The question is at which pressure the mean nearest-neighbour distance of WGeO5 (I4mm) reaches 1.8070 Å, within 0.0020 Å. Calculations with MACE-MPA-0 in MACE answer it. No runs can be made at settings other than 0, 2, 4 and 8 GPa.

The first setting is 2 GPa. It yields 1.8171 Å. The current value is too high. It is known that pressure usually brings the atoms closer together. The next setting is chosen on that basis. The run uses 8 GPa. It gives 1.7895 Å. Drawing a straight line through the last two runs puts the target at about 4.2 GPa. The run is made at 4 GPa, as close as possible. It gives 1.8073 Å. This matches the target of 1.8070 Å closely enough. The search ends.